### Crystal selection by elastic constant C44 among crystals of space group Pm-3m

Target: elastic constant C44 of 13.42 GPa, tolerance 3.00 GPa. Candidates: 10 crystals of space group Pm-3m. Method: SevenNet-0. Program: SevenNet. Calculations are made one candidate at a time.

For each candidate, the mean nearest-neighbour distance from earlier calculations is as follows.

| candidate | mean nearest-neighbour distance (Å) |
|---|---|
| Sc3TiN4 | 2.2241 |
| LaLu3S4 | 2.7582 |
| Co3PbC | 2.1134 |
| Mg3ZnS4 | 2.5996 |
| Sr3PbF8 | 2.5443 |
| Mg3ZnSe4 | 2.7445 |
| Mg3ZnO4 | 2.1391 |
| Ca3GeAs | 2.9883 |
| Cr3GaN | 2.0718 |
| Lu3InS4 | 2.7356 |

Among crystals of space group Pm-3m, a larger mean nearest-neighbour distance has mostly gone with a lower elastic constant C44 in earlier results. The next candidate is chosen on this basis. Starting with Sr3PbF8, the calculation yields an elastic constant C44 of 25.38 GPa. To lower the result, Mg3ZnS4 is chosen, whose mean nearest-neighbour distance is larger (2.5996 Å). Its value is 46.30 GPa. The result for Mg3ZnS4 moved away from the target, contrary to the rule of thumb. Mean nearest-neighbour distance therefore does not determine the outcome alone. The search continues. Since the value exceeds the target, the search moves to a larger mean nearest-neighbour distance. Ca3GeAs, at 2.9883 Å, gives 8.13 GPa. Since the value falls short of the target, the search moves to a smaller mean nearest-neighbour distance. LaLu3S4, at 2.7582 Å, gives 12.78 GPa. The value lies within the tolerance around the target of 13.42 GPa, so this crystal is the one sought.